**Locating the number of layers at which SnSeS (P3m1) attains a target band gap**

This search seeks the number of layers for which SnSeS (P3m1) has a band gap of 1.448 eV, with a tolerance of 0.040 eV. Each run is an HSE06@PBE calculation performed in GPAW. The geometries were taken from an earlier relaxation with PBE+D3(BJ). Calculations are available only at the following settings: 1, 2, 3 and 5 layers.

Starting at 5 layers, one obtains 0.876 eV. The initial calculation was made at an extreme setting and produced a value below the target. This leaves only settings on one side, and the search proceeds to 2 layers, for which the result is 1.456 eV. With this result inside the tolerance, the search is complete after two runs.